Runs with SCAN+rVV10 in VASP 6.6.1 were made to find the biaxial strain in the (110) plane at which HfIn3N4 (Pm-3m) had a density of 9.62 g/cm³, within 0.01 g/cm³. The workflow allowed runs at -0.8, 0, +0.8 and +1.6 % and at no other settings.

At 0 %, the first run gave 9.55 g/cm³. At this point the result was too low. It is known that stretching a crystal usually lowers its density. The search therefore moved to −0.8 %, which gave 9.62 g/cm³. This was within the tolerance of the target, and the search ended after two runs.